### Which pressure gives the wanted density for GaAs (zinc blende)

At which pressure does the density of GaAs (zinc blende) equal 5.38 g/cm³, within 0.01 g/cm³? Calculations with bond-order in LAMMPS settle it. Settings are fixed in advance. They are 0, 0.5, 1, 1.5 and 2 GPa, and runs are possible at these only.

The first run is at 0.5 GPa. It gives 5.32 g/cm³.

The value so far is too low. It is known that pressure raises the density. The next setting is therefore 1 GPa. It gives 5.36 g/cm³.

The change helped but was not enough. A run further on, at 2 GPa, gives 5.42 g/cm³.

The last two runs suggest, on a straight line, a setting of about 1.33 GPa. The nearest available one is 1.5 GPa. At 1.5 GPa, the value is 5.39 g/cm³.

That is close enough to 5.38 g/cm³. No further runs are needed.

All runs are collected below. The order is the order of calculation.

| pressure (GPa) | density (g/cm³) |
|---|---|
| 0.5 | 5.32 |
| 1 | 5.36 |
| 2 | 5.42 |
| 1.5 | 5.39 |